The task was to determine the biaxial strain in the (001) plane that brings the effective hole mass of CaMgSi2O6 (C2/c) to 2.18 mₑ within 0.02 mₑ. I used r2SCAN in VASP for this. The calculations can only be carried out at -1, 0, +1 and +2 %, so the answer is limited to these settings.

At +2 %, the first calculation gave 1.98 mₑ. +1 % was tried next, because the first run, made at the end of the range of settings, gave a value that was too low and left candidates on one side only. It gave 2.07 mₑ.

A linear estimate from the last two runs places the target at about -0.2 %. I ran the nearest available setting, 0 %, and obtained 2.17 mₑ. As this is within the tolerance, no further runs were needed. The search took three runs in total.